The question here is at which biaxial strain in the (100) plane the volume per atom of Y2ScInN4 (C2/m) reaches 13.50 Å³, within 0.03 Å³. We answer it with PET-MAD-S 1.6 calculations in UPET 0.3.1. Runs can be done at -1, 0, +1 and +2 %, but not at any setting in between or beyond.

The search begins at −1 %, with a result of 13.10 Å³. Physics helps here: stretching a crystal usually gives it more volume. As the current value is too low, we move to +1 %. The result is 13.50 Å³. That is close enough to the target of 13.50 Å³, so the search ends after two runs.